We have 12 crystals of two elements and want one with a density of 6.8 g/cm³, allowing 0.2 g/cm³. Calculations with HSE06 in the unnamed code are made for one candidate at a time. Before any calculation, we already know the mean atomic mass of each candidate, as listed below.

```
candidate           mean atomic mass (u)
Cr3Rh (Pm-3n)                       64.7
HfSe2 (Pca2_1)                     112.1
Hf2C (CdI2 type)                   123.0
Y3N2 (R-3m)                         58.9
VSi2 (Cmcm)                         35.7
NiO (R-3m)                          37.3
GeSe (CsCl type)                    75.8
BaGe2 (CdI2 type)                   94.2
PdGe (zinc blende)                  89.5
Y2O3 (R-3c)                         45.2
Fe3Pt (Cu3Au type)                  90.7
Nb3In (P4/mmm)                      98.4
```

Earlier results for crystals of two elements show that those with a higher mean atomic mass mostly have a higher density. We use this to guide the choice.

First we calculate Y3N2 and find 5.3 g/cm³. The result is below the target. We therefore try GeSe, with a higher mean atomic mass of 75.8 u, and obtain 6.2 g/cm³. A straight line through the last two results puts the target at a mean atomic mass of about 87.1 u. Among the crystals left, PdGe comes nearest, with 89.5 u, and it gives 6.8 g/cm³. This value is within the tolerance, so this crystal is the one we wanted.